Target: a volume per atom of 12.63 Å³ for Co2NiRuSi8 (Cm), within 0.04 Å³. Setting varied: pressure. Each run is calculated with PET-OMAD-S in UPET 0.3.1. Only the settings 0, 4, 8 and 12 GPa are supported for runs.

At 4 GPa, the first run yields 12.87 Å³. The result is too high, and because pressure lowers the volume per atom, the search moves to 12 GPa. This run gives 12.39 Å³. The linear estimate from the last two runs is about 8.0 GPa. The run at 8 GPa, the closest available setting, gives 12.62 Å³. The run at 8 GPa, with 12.62 Å³, meets the target of 12.63 Å³. In total the search needed three runs.

Each run mentioned so far is listed below, ordered by the time it was made.

```
pressure (GPa)	volume per atom (Å³)
4	12.87
12	12.39
8	12.62
```